# Crystals of three elements screened by longitudinal speed of sound

This search looked for a crystal among 13 crystals of three elements whose longitudinal speed of sound came to 8.2 km/s within 0.2 km/s, calculating each candidate in turn with PET-OMAD-S in UPET 0.3.1.

The known values of mean atomic mass for the candidates were:

```
candidate  structure  mean atomic mass (u)
TaVN2           Imm2                    65
YOs4Sb12        Im-3                   136
Zn3CdTe4       P-43m                   102
Y3Zn2Tl        P-3m1                   100
ZnAl2Te4       P-42m                    90
In5As2P3         R3m                    82
MgCO3           R-3c                    17
ZnHgSe2         P3m1                   106
Hg5TeSe4       I-4m2                   145
Cu8SbAs3        Amm2                    71
GaInSe2       Pmn2_1                    86
Si3Ge3N8        R-3m                    30
Lu3InP         Pm-3m                   134
```

Among crystals of three elements, a higher mean atomic mass had mostly gone with a lower longitudinal speed of sound in earlier results, and the candidates were chosen accordingly. The first candidate, Cu8SbAs3, gave a longitudinal speed of sound of 4.3 km/s. This was too low, so a crystal with a lower mean atomic mass came next: MgCO3, with 17 u. It gave 8.3 km/s. With this result, the crystal that had been sought was found after two runs.